Among 11 films that contain barium, we search for one whose surface energy is 0.339 J/m² within 0.030 J/m². The candidates are calculated one by one with SevenNet-0, using SevenNet 0.13.0. The candidates and their mean nearest-neighbour distance, as known from earlier calculations, are these:

```
candidate,crystal structure,film,mean nearest-neighbour distance (Å)
BaSrZr2O6(100),I-42m,11.6 Å,2.1703
BaTaSbO6(11-20),P312,8.1 Å,2.0270
Ba2YNbO6(110),Fm-3m,9.0 Å,2.1829
Ba2PbO4(001),I4/mmm,13.3 Å,2.3401
BaO(001),rock salt,8.4 Å,2.7292
BaSi2(11-20),P6/mmm,10.3 Å,2.7340
BaSe(001),rock salt,10.0 Å,3.2955
BaZrS3(001),Pnma,3.5 Å,2.5789
Ba2ZnMoO6(110),Fm-3m,8.7 Å,2.1278
BaCuF4(010),Cmc2_1,21.4 Å,2.1193
BaAg2S2(11-20),P-3m1,4.4 Å,2.6037
```

In films that contain barium, as earlier results show, the surface energy mostly decreases as the mean nearest-neighbour distance becomes larger. This served as our guide in the search. First we calculate Ba2PbO4(001) and obtain 0.507 J/m². The result is above the target. We therefore pick BaZrS3(001), whose mean nearest-neighbour distance is larger at 2.5789 Å, and obtain 0.641 J/m². Against expectation, BaZrS3(001) took us further from the target. The mean nearest-neighbour distance is clearly not the only factor, so we keep searching. To bring the value down, we take BaO(001), which has a larger mean nearest-neighbour distance (2.7292 Å). This gives 0.325 J/m². That matches the target of 0.339 J/m², and the search stops after three runs.